### A screen of crystals with the Heusler structure by phonon-limited resistivity at 300 K

This page records a search among 13 crystals with the Heusler structure for a phonon-limited resistivity at 300 K of 47.17 μΩ cm (tolerance 1.00 μΩ cm). Each candidate was calculated individually with PBEsol as implemented in the unnamed plane-wave code. Earlier calculations provide the Fermi velocity for every candidate, as given in the following table.

```
candidate  mean Fermi velocity (×10⁵ m/s)
ZrAlCu2                              7.18
Al2RhRu                              7.90
Ti2AlMo                              3.17
Ti2RuMo                              4.84
Ru2SiGe                              8.95
TiNbMo2                              5.15
Li2TiAl                              3.38
MgScZn2                              7.04
TaNb2W                               6.32
TiTaW2                               5.41
Al2CoAg                              5.36
AlGaNi2                              7.22
Al2CoIr                              3.47
```

In earlier results for crystals with the Heusler structure, crystals with a higher Fermi velocity have mostly shown a lower phonon-limited resistivity at 300 K. This observation is used to choose among the candidates.

1. The first candidate is TiTaW2, whose phonon-limited resistivity at 300 K comes out as 10.85 μΩ cm.
2. To raise the result, a candidate with a lower Fermi velocity is needed. Li2TiAl, at 3.38 ×10⁵ m/s, gives 47.71 μΩ cm.

The result falls within the tolerance, so this crystal is the one that was looked for, and the search ends after two runs.